## Picking a crystal by Fermi velocity among crystals that contain manganese

The goal is a Fermi velocity of 6.3 ×10⁵ m/s, within 0.2 ×10⁵ m/s. There are 9 crystals that contain manganese to choose from, and each is calculated with PW91 in FLEUR only when needed. The crystal structures were relaxed beforehand with PBEsol, a different method from the one used for these values.

The following table gives the mean atomic mass, which is known in advance for all candidates:

| candidate | structure | mean atomic mass (u) |
|---|---|---|
| MnAgPtSn | F-43m | 119.15 |
| NbMnAs2 | P-3m1 | 74.42 |
| MnAg3 | Cmmm | 94.64 |
| MnRu2Ge | Heusler | 82.43 |
| Mn2TeSe | P-4m2 | 79.11 |
| Mn2TeS | P3m1 | 67.38 |
| MnNi3 | P4/mmm | 57.75 |
| MnGaAgPt | F-43m | 106.90 |
| MgMnBi | half-Heusler | 96.07 |

Among crystals that contain manganese, earlier results show that a higher mean atomic mass mostly goes with a higher Fermi velocity. We use this to choose the next candidate.

The first candidate is Mn2TeSe, with a Fermi velocity of 2.2 ×10⁵ m/s.

The result is too low, so the search moves to a higher mean atomic mass. For MnAgPtSn, with 119.15 u, the value is 6.3 ×10⁵ m/s.

This crystal matches the target of 6.3 ×10⁵ m/s within the tolerance, so it is the one we were looking for.